### Films with (11-20) faces screened for a target density of states near the Fermi level

Among 9 films with (11-20) faces, the task is to find one with a density of states near the Fermi level of 1.09 states/eV per atom, within 0.03 states/eV per atom. The density of states near the Fermi level is calculated with PBEsol in the unnamed code, one candidate at a time.

The table below lists the mean nearest-neighbour distance of every candidate, taken from earlier calculations.

| candidate | crystal structure | film | mean nearest-neighbour distance (Å) |
|---|---|---|---|
| ScGa3C3(11-20) | P-6m2 | 5.1 Å | 1.9844 |
| MoGeO2(11-20) | R-3m | 5.6 Å | 2.0259 |
| WMoSi2C4(11-20) | P3m1 | 6.2 Å | 1.8731 |
| TaWC(11-20) | P3m1 | 4.6 Å | 2.0723 |
| Nb4C3(11-20) | R-3m | 6.2 Å | 2.0836 |
| SrLa(11-20) | WC type | 5.8 Å | 3.4257 |
| ScTe(11-20) | NiAs type | 6.1 Å | 2.8181 |
| TiSnSe(11-20) | P3m1 | 6.7 Å | 2.5587 |
| TaNb2N3(11-20) | P-6m2 | 8.8 Å | 2.1382 |

Earlier results for films with (11-20) faces show that those with a larger mean nearest-neighbour distance mostly have a higher density of states near the Fermi level. This guides the choice of candidates.

First, TiSnSe(11-20) is calculated, giving 0.79 states/eV per atom.

This is too low, so the next candidate has a larger mean nearest-neighbour distance: ScTe(11-20), whose mean nearest-neighbour distance is 2.8181 Å. It gives 0.82 states/eV per atom.

That is too low. A candidate with a larger mean nearest-neighbour distance is needed, so SrLa(11-20) (3.4257 Å) comes next and gives 1.15 states/eV per atom.

Summary of the search: no match was found. The mean nearest-neighbour distance of the wanted crystal is expected to lie between 2.8181 Å and 3.4257 Å, based on the values obtained so far and the selection rule. The untried candidates all fall outside this range. The closest computed value is 1.15 states/eV per atom, for SrLa(11-20).